The in-plane stress of CdIr4 (R-3m) as a function of biaxial strain in the (0001) plane

Calculations with PET-OMat-S in UPET 0.3.1 serve to establish the biaxial strain in the (0001) plane at which CdIr4 (R-3m) attains an in-plane stress of -6.225 GPa, within 0.900 GPa. The available runs are restricted to the settings -1.5, -0.75, +0.75 and +1.5 %.

The search starts at -1.5 %, where the result is -8.790 GPa.

It is known that more stretching needs more tensile stress. With the present value too low, the appropriate next setting is -0.75 %, and it gives -4.241 GPa. No setting meets the tolerance. The target of -6.225 GPa lies between the results for the neighbouring settings -1.5 % and -0.75 %, but neither is close enough. The nearer of the two is -0.75 %, with -4.241 GPa. Linear interpolation between the two results reaches the target at about -1.08 %.